### Looking through crystals of space group Cm for a given density

The question is which of 9 crystals of space group Cm has a density of 5.1 g/cm³, within 0.1 g/cm³. I calculated the density for one candidate at a time, with PBE in VASP. This table lists the known mean atomic mass of every candidate.

| candidate | mean atomic mass (u) |
|---|---|
| Bi4Sb4Te3Se3 | 138.76 |
| MgCdO2 | 42.18 |
| Ga5InSb5As | 95.60 |
| AlIn2N3 | 49.77 |
| Ge2Sb2Te2Se2S | 92.66 |
| K4P3Br3 | 48.90 |
| Al3BP4 | 26.96 |
| SiGe2Sn | 73.01 |
| MnZnCd2Se4 | 82.63 |

Earlier results for crystals of space group Cm show that those with a higher mean atomic mass mostly have a higher density. I used that to choose among the candidates.

The first candidate is Ga5InSb5As. Its density comes out as 5.3 g/cm³. Too high, so I picked Ge2Sb2Te2Se2S, whose mean atomic mass is lower at 92.66 u. Its result is 5.2 g/cm³. That matches the target of 5.1 g/cm³. The search ends with this crystal, after two runs.